Target: a lattice parameter c of 7.0877 Å for LaTaSe4 (Cmc2_1), within 0.0080 Å, to be reached by adjusting the pressure. Runs use r2SCAN in VASP. We can run at 0, 0.5, 1 and 1.5 GPa, nothing in between.

First run at 1 GPa gives 7.0696 Å. Next run: 0.5 GPa, chosen because the value is too low and pressure usually shortens the lattice parameters. It gives 7.1075 Å. Neither 0.5 GPa nor 1 GPa is within the tolerance, although 7.0877 Å falls between their results and no available setting lies between them. Best: 1 GPa, 7.0696 Å. Interpolating linearly gives about 0.76 GPa.